At which thickness of a film with (110) faces does the band gap of CaC2 (I4/mmm) reach 2.76 eV, within 0.01 eV? Calculations with HSE06@PBE in GPAW 26.7.0 answer this. The structures used here come from an earlier relaxation with r2SCAN. The data set covers 8.1, 10.8, 13.5 and 16.2 Å and no other settings.

The search begins at 10.8 Å, with a result of 2.81 eV. This is too high. One run does not show which way to go, so a second run is made at 16.2 Å. It gives 2.72 eV. The target lies between the results at 10.8 Å and 16.2 Å. So the next run is at 13.5 Å, between them. It gives 2.76 eV. That is within the tolerance. In total the search took three runs.